We look for the share of Al replaced by B that gives AlAs (zinc blende) a transverse speed of sound of 4.929 km/s, within 0.080 km/s, using PBEsol calculations in VASP. The available runs cover 0, 25, 50, 75 and 100 % and nothing in between.

We start at 50 % and obtain 3.775 km/s. The value is below the target. One point gives no direction, so we try 25 % next and get 3.491 km/s. That was the wrong direction, so the next run is at 100 %, on the other side. It gives 4.946 km/s. The value meets the target of 4.929 km/s within the tolerance. The search is complete after three runs. Between the runs, interpolation puts the exact value of 4.929 km/s at about 99.3 %.

The following table collects each run described so far, from first to last.

```
share replaced (%)	transverse speed of sound (km/s)
50	3.775
25	3.491
100	4.946
```